Matching a target density within crystals that contain carbon

To find a density of 4.38 g/cm³ within 0.10 g/cm³ among 11 crystals that contain carbon, candidates are calculated one at a time with r2SCAN+D3(BJ) in VASP. Each candidate's mean atomic mass, already known, is listed in the table.

```
candidate  structure  mean atomic mass (u)
C5Br4         P2_1/c                  42.2
Te2C            Cmce                  89.1
KC3           I4/mcm                  18.8
Ag2C2SN2O         Pm                  39.5
NaLiC2          Imm2                  13.5
Te2C            Pbcn                  89.1
Si4PbC5         P3m1                  38.0
Si3GeC4         Pmm2                  25.6
TeH3C4        P2_1/c                  22.3
Se2C          rutile                  56.7
AgCNO         P2_1/m                  37.5
```

The choice uses the trend found earlier for crystals that contain carbon: a higher mean atomic mass mostly comes with a higher density.

The search begins with TeH3C4, with a density of 2.79 g/cm³. Since the result is too low, we turn to a higher mean atomic mass and take Se2C (56.7 u). It gives 3.07 g/cm³. This is too low, so a crystal with a higher mean atomic mass follows: Te2C (Cmce) (89.1 u), which gives 4.34 g/cm³. The search therefore ends here, with this crystal as the one sought.